At which share of Mg replaced by Zn does the band gap of MgWN2 (P6_3/mmc) reach 0.673 eV, within 0.040 eV? Calculations with PBEsol in Quantum ESPRESSO are used to answer this question. Calculations are available only at the following settings: 0, 25, 50, 75 and 100 %.

At 50 %, the starting point, the calculation returns 0.470 eV.

This is too low, and a single run does not show which way to go, so a second run is made at 100 %. It gives 0.234 eV.

Drawing a straight line through the last two points places the target near 7 %. The run is made at 0 %, the nearest possible setting, and returns 1.048 eV.

The results at 0 % and 50 % bracket the target. A run at 25 %, which lies between them, yields 0.646 eV.

That is close enough to the target of 0.673 eV, so the search stops after four runs.

The runs described above are gathered here in a single table, arranged in the order of their execution.

| share replaced (%) | band gap (eV) |
|---|---|
| 50 | 0.470 |
| 100 | 0.234 |
| 0 | 1.048 |
| 25 | 0.646 |